My goal was a volume per atom of 26.930 Å³ for SiGe2Sn (R-3m), within 0.040 Å³, by adjusting the biaxial strain in the (0001) plane. I did the calculations in CP2K 2026.2 at the PBE level. Any run I do has to be at one of 0, +0.75, +1.5 and +2.25 %, as no other settings are possible.

Starting at 0 %, I got a value of 26.071 Å³.

The value so far was too low. Since stretching a crystal usually gives it more volume, I knew which side to go to, and the next run at +1.5 % gave 26.647 Å³.

A linear estimate from the two latest runs gives about +2.24 %. The nearest available setting is +2.25 %, and there the result was 26.941 Å³.

This is close enough to 26.930 Å³, and the search ended with that run.